A target electronic permittivity among crystals of space group I4_1/amd

Which of 14 crystals of space group I4_1/amd has an electronic permittivity of 3.942, within 0.100, is determined by calculating the electronic permittivity for one candidate at a time with r2SCAN in the unnamed code. For each candidate, the minimum direct gap has been obtained in earlier calculations. The values are as follows.

```
candidate	minimum direct gap (eV)
HfSiO4	6.37
ThSiO4	5.68
ZrO2	4.71
LaAsO4	4.88
TiO2	2.86
PaYO4	3.39
HfSiSe4	1.31
BSbO4	2.43
CeO2	2.00
BaCu2O2	1.58
SnO2	2.75
ThO2	3.49
NbBO4	3.13
TaBO4	4.07
```

A trend is known from earlier results for crystals of space group I4_1/amd: a larger minimum direct gap mostly goes with a lower electronic permittivity. It is applied here to guide the choice.

The electronic permittivity of TaBO4, taken first, comes out as 4.782.

With the result too high, LaAsO4 is calculated next, as its minimum direct gap of 4.88 eV is larger. The value obtained is 3.377.

From a straight line through the two most recent points, a minimum direct gap of about 4.55 eV is expected to meet the target. Among those left, ZrO2 (4.71 eV) is nearest, and its result is 4.122.

In total, three runs were made. According to the results and the rule of the search, the minimum direct gap of the wanted crystal should lie between 4.71 eV and 4.88 eV. Since no untried candidate has a value in that range, the search is stopped. The nearest result was that of ZrO2, 4.122.